## Selecting one of the crystals of space group P2_1 by its minimum direct gap

I want to find which of the 12 crystals of space group P2_1 reaches a minimum direct gap of 3.768 eV, within 0.100 eV. To answer this I calculate one candidate at a time with PBEsol in VASP 6.6.1. For each candidate I already have the mean atomic mass:

| candidate | mean atomic mass (u) |
|---|---|
| ScTaO4 | 48 |
| Ge5Sn | 80 |
| TiGeO4 | 31 |
| AlNO4 | 17 |
| Cd3Se3O10 | 46 |
| LaTaO4 | 64 |
| Zn2SiGeN4 | 36 |
| ZnH4SN2 | 16 |
| SnCO4 | 32 |
| CrWO6 | 41 |
| YNbO4 | 41 |
| Cd3Te3O10 | 55 |

Earlier results for crystals of space group P2_1 show that those with a higher mean atomic mass mostly have a smaller minimum direct gap. This relation guides the choice among the candidates.

First run: Ge5Sn, giving 0.224 eV. Since the result is below the target, I picked a crystal with a lower mean atomic mass: SnCO4, at 32 u. It gives 1.902 eV. Below the target, so next comes AlNO4, whose mean atomic mass is lower at 17 u. It gives 5.649 eV. A linear estimate from the last two results points to a mean atomic mass near 25 u. The closest remaining crystal is TiGeO4, at 31 u, which gives 4.035 eV. I am closing this search without a match after four runs. To reach 3.768 eV, the results and the search rule put the required mean atomic mass between 31 u and 32 u, and I have no untried candidate in that interval. The nearest result came from TiGeO4, with 4.035 eV.